The question is which of 11 crystals of space group I-4m2 that contain nickel has a mean nearest-neighbour distance within 0.006 Å of 2.454 Å. Calculations with PBEsol in VASP are made for one candidate after another.

Each candidate's mean atomic mass is already available. The values are given below.

\begin{tabular}{lr}
\hline
candidate & mean atomic mass (u) \\
\hline
Fe2CoNi & 57.3 \\
Ni4CuAgSnSb & 80.8 \\
HfNiRuSi2 & 78.9 \\
CaNiAuP2 & 71.5 \\
CoNiPt2 & 126.9 \\
YFeNiSi2 & 51.9 \\
FeCoNi2 & 58.0 \\
MnNiSb & 78.5 \\
Li2CoNiO4 & 24.4 \\
EuNiAgP2 & 76.1 \\
NiPtGe & 108.8 \\
\hline
\end{tabular}

Earlier results for crystals of space group I-4m2 that contain nickel show that those with a higher mean atomic mass mostly have a larger mean nearest-neighbour distance. This guides the choice of candidates.

MnNiSb is calculated first. The result is 2.525 Å.

Since the result lies above the target, a crystal with a lower mean atomic mass is taken next: CaNiAuP2, at 71.5 u, which gives 2.473 Å.

The result is above the target. The next candidate, FeCoNi2, has a lower mean atomic mass of 58.0 u and gives 2.454 Å.

The target was 2.454 Å, and this result lies within the tolerance. This crystal is therefore the one that was sought.